### Selecting among crystals that contain lithium a crystal with a prescribed band gap

From 12 crystals that contain lithium, a crystal is to be identified whose band gap is 2.4 eV, within 0.2 eV. The band gap is obtained one candidate at a time from HSE06 calculations in the unnamed code. The table below lists the mean atomic mass of each candidate, which is already known.

| candidate | mean atomic mass (u) |
|---|---|
| Li2ZnSiSe2S2 (C2) | 41.18 |
| LiInS2 (I-42d) | 46.47 |
| LiAu8 (I4/mmm) | 175.86 |
| Sr4Ca2Li3Pt3 (P1) | 86.39 |
| LiGa2AgSe4 (I-4) | 71.27 |
| LiAl3Ag2Te6 (P31m) | 89.10 |
| LiNbO2 (P6_3/mmc) | 32.96 |
| K7LiO4 (P-43m) | 28.72 |
| LiGaSeS (I2_12_12_1) | 46.92 |
| Sr2LiPt (Cm) | 94.32 |
| LiBF4 (Cmcm) | 15.62 |
| Li2InBS4 (I-4) | 33.47 |

Among crystals that contain lithium, the band gap has in earlier results mostly fallen as the mean atomic mass rises, and the search is guided accordingly.

Starting with LiInS2, the calculated band gap is 3.3 eV. The result lies above the target. The next choice is therefore LiGa2AgSe4, whose mean atomic mass of 71.27 u is higher. Its result is 2.3 eV. As this agrees with the target value of 2.4 eV within the tolerance, this crystal is the one sought.